To locate the strain along [100] under uniaxial stress giving a volume per atom of 13.383 Å³ (within 0.020 Å³) for VTeO4 (P2_1/c), a series of PET-OMat-S calculations was run in UPET 0.3.1. The grid of settings comprised 0, +1.5, +3 and +4.5 % only.

The first run, at 0 %, gave 13.253 Å³. The value obtained so far was too low. Since stretching a crystal usually gives it more volume, the next run used +3 %, which gave 13.516 Å³. From the last two points, a linear estimate put the target at roughly +1.5 %. The closest setting, +1.5 %, was used next and gave 13.382 Å³. This was within the tolerance, and the search ended.

The following table summarizes every run carried out for this section, in chronological order.

| strain (%) | volume per atom (Å³) |
|---|---|
| 0 | 13.253 |
| 3 | 13.516 |
| 1.5 | 13.382 |